# Setting the pressure for a target maximum zone-centre phonon frequency without LO shift in NbAlO4 (P-4m2)

We look for the pressure that gives NbAlO4 (P-4m2) a maximum zone-centre phonon frequency without LO shift of 792.5 cm⁻¹, within 4.0 cm⁻¹, using PBE calculations in Quantum ESPRESSO 7.5. The available runs cover 0, 5, 10 and 20 GPa and nothing in between.

Starting from 0 GPa, the calculation gives 710.3 cm⁻¹. With the first run at an extreme setting already falling short, the search can move in one direction only. It continues with 5 GPa and obtains 734.6 cm⁻¹. Treating the change between the last two runs as linear, we expect the target near 16.9 GPa. The run at 20 GPa, the nearest available, gives 793.4 cm⁻¹. The value meets the target of 792.5 cm⁻¹ within the tolerance. The search is complete after three runs.